## Adjusting pressure in ScInN2 (R-3m) until the minimum direct gap matches the target

Question for this entry: at which pressure does the minimum direct gap of ScInN2 (R-3m) come to 2.89 eV (within 0.01 eV)? I answer it with LDA runs in VASP. My runs have to be done at one of 0, 2, 4 and 8 GPa.

The first run, at 0 GPa, gives 2.75 eV. My starting point was already at the end of the range, and the result there was too low. That leaves only one direction to go, so the next run was 2 GPa, which gave 2.83 eV. A straight line through the last two runs reaches the target at about 3.5 GPa. The nearest setting available is 4 GPa, which gives 2.89 eV. That matches 2.89 eV within tolerance. Done.